At what biaxial strain in the (0001) plane does AlInSbP (R3m) reach a density of 4.38 g/cm³, within 0.01 g/cm³? To find out, I run calculations with SevenNet-0 in SevenNet. Runs are possible only at the following settings: 0, +1.5, +3 and +4.5 %.

Starting at 0 %, the calculation gives 4.46 g/cm³. The value so far is too high. Since stretching a crystal usually lowers its density, the next run moves to +1.5 %, which gives 4.38 g/cm³. The target of 4.38 g/cm³ is now met within the tolerance, so the search ends after two runs.